## Finding a crystal with a chosen effective electron mass among crystals that contain gallium

We search 12 crystals that contain gallium for an effective electron mass of 0.62 mₑ, within 0.02 mₑ, calculating one candidate at a time with PBE in the unnamed code. Here is the band gap for each candidate, taken from earlier calculations.

| candidate | structure | band gap (eV) |
|---|---|---|
| Ga2MoO6 | P4_2/mnm | 0.624 |
| Al2GaBN4 | Pm | 3.182 |
| ZnGaTlO4 | R3m | 0.355 |
| YSc2Al2GaN6 | C2 | 1.158 |
| Mg3Zn3Al3GaO12 | Cm | 2.418 |
| ScAl3Ga2N6 | C2/m | 2.786 |
| Ga2Te2S | Cc | 0.777 |
| ZnAlGaSe4 | I-4 | 1.840 |
| Al2Ga2InAs2P3 | Cm | 1.092 |
| AlGaIn2SeS5 | P1 | 0.462 |
| Sc2AlGaO6 | R3 | 4.539 |
| Ga3InCd2O8 | R-3m | 1.270 |

For crystals that contain gallium, earlier results tell us something useful: when the band gap is larger, the effective electron mass is mostly larger too. So we let the band gap steer the search.

We try Ga3InCd2O8 first and find 0.17 mₑ. Too low. We move to a larger band gap and take Al2GaBN4, whose band gap is 3.182 eV. It gives 0.31 mₑ. That lands too low. We choose Sc2AlGaO6, which has a larger band gap of 4.539 eV, and get 0.61 mₑ. Here we find it: this is the crystal we are after.